**Screening of crystals with the zinc-blende structure for lattice parameter a**

This memo describes a search among 12 crystals with the zinc-blende structure for one with a lattice parameter a of 4.61 Å, within 0.07 Å. Candidates are calculated one by one with PBEsol in GPAW. Known values of the mean atomic mass for the candidates are as follows.

```
candidate,mean atomic mass (u)
LaAs,107
GaP,50
TaC,96
InAs,95
ZnO,41
CoN,36
FeGe,64
AuBr,138
NiO,37
CuSe,71
GaN,42
InP,73
```

The selection relies on a trend seen in earlier results for crystals with the zinc-blende structure: those with a higher mean atomic mass mostly have a larger lattice parameter a.

The first candidate is InAs, whose lattice parameter a comes out as 6.08 Å.

The result lies above the target, so CoN is taken next because of its lower mean atomic mass of 36 u. It gives 4.21 Å.

A linear estimate from the last two results places the target near a mean atomic mass of 49 u. The closest remaining candidate is GaP, at 50 u. Its result is 5.48 Å.

Drawing a straight line through the two most recent results gives a mean atomic mass of roughly 40 u. Among those left, ZnO (41 u) is nearest and yields 4.55 Å.

This is the crystal that was sought, and the search ends.